Goal: among 10 crystals of space group C2, find one with a band gap of 3.78 eV, within 0.20 eV. Band gap is calculated one candidate at a time with PBEsol in GPAW 26.7.0. Earlier calculations supply formation energy for all candidates, listed below.

```
candidate	formation energy (eV/atom)
LiZnPTe2Se2	-0.328
Sn2Pb4TeSeS4	-0.459
Zr2HfO6	-3.161
Ge2SnS6	-0.283
Zn4SiSn3As8	-0.123
BPO4	-2.091
Li2Ga2TeSe3	-0.802
Si2GeS6	-0.462
AuAsP2Se7	0.083
Cu2NCl	0.292
```

For crystals of space group C2, a higher formation energy has mostly gone with a smaller band gap in earlier results. That trend steers the selection. The first crystal calculated is Cu2NCl, with a band gap of 0.00 eV. The result is below target, so BPO4, with a lower formation energy of −2.091 eV/atom, is next. It gives 3.89 eV. This crystal is the one the search was looking for.